Sought: a crystal, out of 9 crystals that contain molybdenum, whose minimum direct gap is within 0.1 eV of 1.6 eV. Method: LDA. Program: GPAW 26.7.0. One candidate per run. The candidates and their volume per atom, taken from earlier calculations:

| candidate | structure | volume per atom (Å³) |
|---|---|---|
| MoTeSe | P-6m2 | 21.45 |
| WMoTeS3 | P3m1 | 18.50 |
| CaMoS4 | I4_1/a | 22.20 |
| WMoTeSe3 | P3m1 | 20.40 |
| MoTeSe | P-3m1 | 21.47 |
| WMoTe2Se2 | P3m1 | 21.44 |
| WMoS4 | Pm | 16.96 |
| WMoSeS3 | P3m1 | 17.55 |
| MoSeS | P-3m1 | 18.09 |

Among crystals that contain molybdenum, a larger volume per atom mostly goes with a smaller minimum direct gap, according to earlier results. The choice of the next candidate follows this trend. Starting with CaMoS4 gives 0.3 eV. The value is below the target. The next candidate, WMoS4, has a smaller volume per atom (16.96 Å³) and gives 1.6 eV. With a deviation from 1.6 eV inside the tolerance, this crystal is the one sought.